The aim is to find, among 15 crystals that contain scandium, a crystal whose elastic constant C33 is 231.65 GPa, to within 10.00 GPa. Candidates are calculated one after the other using PET-MAD-S 1.6 in UPET 0.3.1. For each candidate, the formation energy is known from earlier calculations:

| candidate | structure | formation energy (eV/atom) |
|---|---|---|
| KBa6Sc | P-6m2 | 0.27 |
| Y3Sc2InN6 | P3m1 | -1.70 |
| ScV2IN2 | P-6m2 | -0.86 |
| ScCuTe2 | R-3m | -0.76 |
| ScBSe3 | I-4m2 | -0.81 |
| Sc2Hf2Al3 | P6/mmm | -0.37 |
| Y2Sc5AlN8 | P4/mmm | -1.95 |
| Sc2AgSnN4 | P-6m2 | -0.70 |
| Sc2InN3 | P-3m1 | -1.46 |
| YSc2InN4 | P4mm | -1.56 |
| ScTaP2 | P-3m1 | -1.18 |
| Y2ScInN4 | R3m | -1.52 |
| Y2ScInN4 | R-3m | -1.53 |
| ScTaP2 | P6_3/mmc | -1.20 |
| YSc2N3 | P-3m1 | -2.10 |

As a guide, earlier results show that crystals that contain scandium with a higher formation energy mostly have a lower elastic constant C33. The search starts with Y2ScInN4 (R3m), which gives 339.43 GPa. That is too high, so the next candidate has a higher formation energy: ScV2IN2, with -0.86 eV/atom. It gives 365.72 GPa. This does not follow the rule of thumb: ScV2IN2 moves away from the target. Other factors besides the formation energy play a part, so more candidates are tried. To bring the value down, a crystal with a higher formation energy is needed. Sc2Hf2Al3, with a formation energy of -0.37 eV/atom, gives 137.57 GPa. Drawing a straight line through the two latest results, the target should lie near a formation energy of -0.57 eV/atom. The closest remaining candidate is Sc2AgSnN4 (-0.70 eV/atom), which yields 233.54 GPa. This crystal is within the tolerance, and the search is complete.